This section looks for the share of Ni replaced by Co at which Ni3PtGe4 (Pm) has a formation energy of -0.325 eV/atom. A deviation of 0.006 eV/atom is allowed. The calculations use r2SCAN in VASP. Results can be computed for 0, 33.3, 66.7 and 100 %, but not for any other setting.

At 100 %, the first run gives -0.203 eV/atom. A value above the target at the end of the range leaves only one direction open. The run with 66.7 % comes next and gives -0.248 eV/atom. The last two runs define a straight line. This line reaches the target at roughly 10 %. The run at the nearest setting, 0 %, gives -0.328 eV/atom. This is within the tolerance. The search is complete.